Search for the biaxial strain in the (001) plane that gives ZnCd2SeS2 (I-4m2) a target in-plane stress

The question is at which biaxial strain in the (001) plane the in-plane stress of ZnCd2SeS2 (I-4m2) reaches 0.56 GPa, within 0.10 GPa. Calculations with Stillinger-Weber in LAMMPS answer it. The set of accessible settings is limited to -1, -0.5, +0.5 and +1 %.

Run 1: −0.5 %. Result: −0.56 GPa.

The last result was too low. It follows from physics that more stretching needs more tensile stress. The search accordingly proceeds to +0.5 %. The run gives 0.56 GPa.

The condition is fulfilled. No further runs are needed.